### Si4GeSnO12 (C2): pressure required for a target mean nearest-neighbour distance

Aim: find the pressure at which Si4GeSnO12 (C2) has a mean nearest-neighbour distance of 1.646 Å, within 0.001 Å. Calculations with PET-OMat-S+D3(BJ) in UPET 0.3.1. The calculations can be done at 0, 2, 4 and 8 GPa and at no other settings.

First run at 0 GPa: 1.655 Å. The value is too high. Pressure usually brings the atoms closer together, so the search moves to 2 GPa, which gives 1.653 Å.

A linear estimate gives about 9.0 GPa. Run at 8 GPa, nearest possible: 1.646 Å. That meets the target 1.646 Å within tolerance. Search stopped after three runs.